The goal is to find which of 12 crystals that contain tungsten has a density of states near the Fermi level of 0.385 states/eV per atom, within 0.008 states/eV per atom. The density of states near the Fermi level is calculated with LDA in PySCF 2.15.1, one candidate at a time. The structures used here come from an earlier relaxation with PBE+D3(BJ). Each candidate has a known mean atomic mass. These values are given below.

```
candidate,mean atomic mass (u)
NbWTe2Se2 (P3m1),114.98
TaWS4 (Cm),82.17
TaWTe2Se2 (P-6m2),129.66
TaWSe4 (P-6m2),113.45
W2Se (P4/nmm),148.88
ReWSe2S2 (P-6m2),98.69
TaWSeS3 (P3m1),89.99
NbWSe2S2 (P3m1),83.13
ReWS4 (Pm),83.05
VWSe2S2 (P-6m2),76.14
WS2 (CdI2 type),82.65
ReWSe4 (P-6m2),114.32
```

We use a trend to guide the search. For crystals that contain tungsten, earlier results link a higher mean atomic mass to a higher density of states near the Fermi level in most cases. First, W2Se is calculated. The result is 0.565 states/eV per atom. Since the value is too high, the search moves to a lower mean atomic mass. The next candidate is ReWSe4, with 114.32 u. It gives 0.562 states/eV per atom. This is too high. The next choice is NbWSe2S2, which has a lower mean atomic mass of 83.13 u. Its result is 0.460 states/eV per atom. This result is too high. So the next candidate should have a lower mean atomic mass. I chose TaWS4, with a mean atomic mass of 82.17 u. It gives 0.389 states/eV per atom. This crystal meets the target. No further candidates need to be checked.